The aim of this part of the work was to locate the share of As replaced by Sb for which the volume per atom of Al2Ga4As3P3 (Cm) equals 22.28 Å³ within a tolerance of 0.10 Å³. The calculations were carried out with MACE-MPA-0 in MACE 0.3.16. Since runs are possible only at 0, 33.3, 66.7 and 100 %, the answer is restricted to these values.

At 66.7 %, the initial run gives 24.11 Å³. As this exceeds the target and the direction of the dependence was not yet known, we made a second run at 33.3 % and obtained 23.16 Å³. A straight line through the last two results reaches the target at about 2 %. The nearest available setting is 0 %, which gives 22.30 Å³. This is close enough to the target of 22.28 Å³ to fall within the tolerance, which ended the search.